# ZrN (rock salt): finding the strain along [110] under uniaxial stress that gives a chosen product of resistivity and mean free path

I looked for the strain along [110] under uniaxial stress at which ZrN (rock salt) has a product of resistivity and mean free path of 6.666 ×10⁻¹⁶ Ω m², allowing 0.007 ×10⁻¹⁶ Ω m² either way, and used PBEsol in the unnamed code for every run. The settings are limited to 0, +0.5, +1 and +1.5 %, so any run has to use one of them.

My first run was at 0 %. It gave 6.537 ×10⁻¹⁶ Ω m². The first run, made at the limit of the available settings, produced a value that was too low. All remaining candidates therefore lay on one side of it, and of these I took +0.5 %, which gave 6.595 ×10⁻¹⁶ Ω m².

Drawing a straight line through the last two results, I expected the target near +1.11 %. The closest setting I could use was +1 %, which gave 6.611 ×10⁻¹⁶ Ω m². The value moved the right way, not far enough. At +1.5 %, further on, I got 6.669 ×10⁻¹⁶ Ω m². Since this lies within the tolerance, no further runs were needed. The search took four runs in total.